# SiC (P6_3mc): matching a target band gap by adjusting the biaxial strain in the (11-20) plane

The question here is at which biaxial strain in the (11-20) plane the band gap of SiC (P6_3mc) reaches 2.715 eV, within 0.020 eV. We answer it with HSE06 calculations in the unnamed plane-wave code. Before these calculations, all structures had been relaxed with r2SCAN. Runs can be done at 0, +1, +2 and +3 %, but not at any setting in between or beyond.

A first calculation at 0 % yields 2.916 eV. The value from the first run, taken at one end of the settings, is too high. Settings on one side are all that is left to try. Next comes +1 %, giving 2.805 eV.

From a straight line through the two latest results, the target should be reached at about +1.8 %. Running at +2 %, the nearest option, gives 2.704 eV. This lies within the tolerance, and we stop here after three runs.

The runs discussed so far are summarised below in the order they were done.

```
strain (%)  band gap (eV)
0                   2.916
1                   2.805
2                   2.704
```